Finding the thickness of a film with (110) faces at which CdTe (zinc blende) reaches a wanted minimum direct gap

This search targets a minimum direct gap of 2.266 eV (within 0.030 eV) for CdTe (zinc blende), varying the thickness of a film with (110) faces. All runs use LAK in VASP 6.6.1. We used structures previously relaxed at the PBE level. Runs can be performed at 4.7, 7, 9.3 and 11.7 Å, but not at any intermediate setting.

At 11.7 Å, the first result is 1.734 eV. Starting from an extreme setting, the first result came out too low. This leaves the settings on one side only, and the next run, with 7 Å, yields 1.848 eV.

The last step went the right way but not far enough, so we go on to 4.7 Å, which gives 2.245 eV. The result falls within the tolerance, and no further runs are needed.